Among 10 crystals that contain arsenic, one with a minimum direct gap of 0.833 eV ± 0.070 eV is to be found. G0W0@PBE calculations in ABINIT are made for one candidate at a time. The calculations were done on structures that had previously been relaxed with PBEsol.

The mean atomic mass is already known for each candidate and is listed below.

```
candidate    structure  mean atomic mass (u)
K2Be2BiAs        P-6m2                 63.35
GaInAsP           P3m1                 72.61
Al2SbAs          P-4m2                 62.66
Mg2AsI            P3m1                 62.61
Al3SbAs2          P3m1                 58.76
NbAsO4            Cmmm                 38.64
AlTlAsP           Pmm2                 84.31
KSnAs           P6_3mc                 77.58
AlAs       zinc blende                 50.95
CaMgAsI           Pmm2                 66.55
```

For crystals that contain arsenic, earlier results indicate that the minimum direct gap is mostly smaller when the mean atomic mass is higher. This trend was applied when selecting candidates.

First, AlAs is tried, giving 2.699 eV.

With the result above the target, AlTlAsP is calculated next, as its mean atomic mass of 84.31 u is higher. This yields 0.553 eV.

Following a straight line through the last two results, a mean atomic mass of about 79.96 u should fit. KSnAs, with 77.58 u, is the nearest remaining and gives 0.811 eV.

This crystal is therefore the one that was sought, and the search ends after three runs.